We want the biaxial strain in the (001) plane that brings the mean nearest-neighbour distance of Si3GeSnC3 (Cm) to 1.9863 Å, to within 0.0007 Å. Calculations with PBEsol in VASP are used to find it. In this workflow the setting can take the values 0, +0.75, +1.5 and +2.25 % and nothing in between.

A first run at 0 % yields 1.9764 Å. So far the result is too low, and stretching a crystal usually moves its atoms apart. The search therefore moves to +0.75 %, on the side that corrects this, and obtains 1.9815 Å. A linear estimate based on the last two runs points to about +1.46 %. At +1.5 %, the closest setting available, we obtain 1.9860 Å. This meets the target within the tolerance, and the search is complete after three runs.